The task is to find the biaxial strain in the (0001) plane at which the strain normal to the plane of W3MoTe2Se6 (P3m1) reaches −0.70 %, within 0.07 %. We answer this with LDA calculations in SIESTA. The settings we are able to run are -1.5, -0.75, +0.75 and +1.5 %, and no others.

The first setting is −0.75 %, which gives 0.39 %. We know that a crystal that is stretched in a plane usually gets thinner across it. With the current value too high, that points towards +1.5 %, and the run there gives −0.71 %. This is within the tolerance of the target, so the search stops here. Between the runs, an interpolation puts exactly −0.70 % at roughly +1.480 %.